The volume per atom of ZrTi2Si2Ge (Cmmm) should come to 14.9 Å³, within 0.1 Å³. I searched for the pressure that does this, using r2SCAN+rVV10 in VASP. Keep in mind that the settings are limited to 0, 5, 10 and 15 GPa.

I began with a run at 15 GPa. It came out at 14.5 Å³. We are too low at this point. It is known that pressure lowers the volume per atom. That points to 10 GPa, which gives 14.9 Å³. This lies within the tolerance of the target. The search took two runs.